### Matching a wanted maximum zone-centre phonon frequency without LO shift across crystals that contain titanium

Among 8 crystals that contain titanium, we look for one with a maximum zone-centre phonon frequency without LO shift of 445.1 cm⁻¹, to within 20.0 cm⁻¹. Candidates are calculated one after another with PBEsol in VASP.

The mean nearest-neighbour distance of every candidate is already known from earlier calculations. The table lists these values.

```
candidate          mean nearest-neighbour distance (Å)
ZrTi2N (Cmmm)                                     2.10
Ti3GeO8 (C222)                                    1.91
ZrTi3O8 (C222)                                    1.94
TiNbSi4 (Amm2)                                    2.50
Ti3Au (Pm-3n)                                     2.59
TiAlCoAg (P4mm)                                   2.55
Cs2TiF6 (P-3m1)                                   2.16
TiTa2Si2 (P4/mbm)                                 2.50
```

Earlier results for crystals that contain titanium show that those with a larger mean nearest-neighbour distance mostly have a lower maximum zone-centre phonon frequency without LO shift. This guides the choice of the next candidate. We start with Cs2TiF6 and obtain 576.9 cm⁻¹. The value exceeds the target. A crystal with a larger mean nearest-neighbour distance is next, TiNbSi4 with 2.50 Å, and it gives 455.9 cm⁻¹. Its value matches the target of 445.1 cm⁻¹ within the tolerance, so this is the crystal we were looking for.